The task is to find, among 10 crystals of space group P3m1, a crystal whose band gap is 2.85 eV within 0.06 eV. Calculations with PBEsol0 in PySCF 2.15.1 treat one candidate after another. Each crystal structure had been relaxed with PBEsol beforehand.

The mean atomic mass of each candidate is already known and listed below.

| candidate | mean atomic mass (u) |
|---|---|
| GaAlSb2 | 85.1 |
| Zn2CdHgS4 | 71.5 |
| InAlN2 | 42.5 |
| Cd4TeS3 | 84.2 |
| Si3Ge5 | 55.9 |
| GaAlP2 | 39.7 |
| GaAlAs2 | 61.6 |
| Ga3InAsP3 | 61.5 |
| CdPbS2 | 95.9 |
| GaAlN2 | 31.2 |

Within crystals of space group P3m1, earlier results link a higher mean atomic mass to a smaller band gap in most cases. This points the search to the next candidate.

1. Starting with Cd4TeS3, we obtain a band gap of 1.06 eV.
2. Too low. The next candidate should have a lower mean atomic mass, so we take InAlN2 (42.5 u). Its result is 2.72 eV.
3. A straight line through the last two results puts the target at a mean atomic mass of about 39.2 u. Of the remaining candidates, GaAlP2 comes nearest, with 39.7 u, and it gives 2.84 eV.

With a value this close to the target of 2.85 eV, this crystal is the answer, found after three runs.